The question is which biaxial strain in the (001) plane brings the maximum zone-centre phonon frequency without LO shift of ScAl2GaN4 (Pm) to 693.4 cm⁻¹, within 2.0 cm⁻¹. Calculations with PBE in VASP 6.6.1 answer it. Runs are possible only at -1.6, -0.8, 0, +0.8 and +1.6 %.

Run one is at -1.6 %. It gives 717.3 cm⁻¹. The first setting lay at the edge of the range. The resulting value was too high. The search could only continue in one direction. It continued with 0 %. The value there is 697.1 cm⁻¹. The last step went the right way, but not far enough. The next run goes further, to +1.6 %. It gives 677.9 cm⁻¹. The target lies between the results at 0 % and +1.6 %. The next run is at +0.8 %, between the two. It gives 687.1 cm⁻¹. The results for 0 % and +0.8 % straddle 693.4 cm⁻¹. These settings are neighbours. Neither result is close enough. 0 % gives the nearest value, 697.1 cm⁻¹. A straight line between the two results meets the target near +0.30 %.

Below is the full list of runs, from first to last.

| strain (%) | max. phonon at Γ, no LO shift (cm⁻¹) |
|---|---|
| -1.6 | 717.3 |
| 0 | 697.1 |
| 1.6 | 677.9 |
| 0.8 | 687.1 |